Calculations with PBE, performed in GPAW, are used to locate the biaxial strain in the (0001) plane at which MoTeSe (P6_3mc) has a minimum direct gap of 1.111 eV, within 0.008 eV. Relaxation of the crystal structures preceded these calculations and was carried out with rev-vdW-DF2. Calculations are available only at the following settings: 0, +0.5, +1 and +1.5 %.

At 0 %, the starting point, the calculation returns 1.219 eV. With the extreme setting of the first run giving too high a result, every remaining candidate lay on a single side of it. Of these, +0.5 % was tried next, and the calculation returned 1.176 eV. The last step went the right way but not far enough, so the next run is at +1.5 %, further on. It gives 1.095 eV. The target lies between the results at +0.5 % and +1.5 %, so the next run is at +1 %, between the two. It gives 1.135 eV. This search finds no suitable setting. The results for the neighbouring settings +1 % and +1.5 % enclose 1.111 eV, though neither comes within the tolerance. The nearer result belongs to +1.5 %, at 1.095 eV, and a linear interpolation between the pair meets the target at about +1.30 %.